### Which of the crystals of three elements has the band gap we want

The task is to find, among 10 crystals of three elements, a crystal with a band gap of 6.646 eV, to within 0.090 eV, calculating one candidate at a time with HSE06+D3(BJ) in VASP 6.6.1. The geometries used here come from an earlier relaxation with PBEsol. The table below gives the mean atomic mass, which we already have for each candidate.

\begin{tabular}{lrr}
\hline
candidate & structure & mean atomic mass (u) \\
\hline
LiAgTe & P4/nmm & 80.8 \\
Zn2TeSe & Pmn2\_1 & 84.3 \\
Si2GeO6 & C2 & 25.0 \\
ZnSnSb2 & I-42d & 106.9 \\
Hg3Te2S & P3m1 & 148.2 \\
Al3InAs4 & P-43m & 61.9 \\
In2PN & P-4m2 & 68.7 \\
B4As3N & P-43m & 35.3 \\
Cd3SeS2 & I-4m2 & 80.1 \\
In2SbP & P-4m2 & 95.6 \\
\hline
\end{tabular}

Among earlier results for crystals of three elements, those with a higher mean atomic mass mostly have a smaller band gap, so that is what guides the choice here.

Our first pick is Zn2TeSe. It comes out at 1.871 eV. The value is too low. The next choice is therefore Si2GeO6, which has a lower mean atomic mass of 25.0 u, and its result is 6.708 eV. So this is the crystal we were looking for.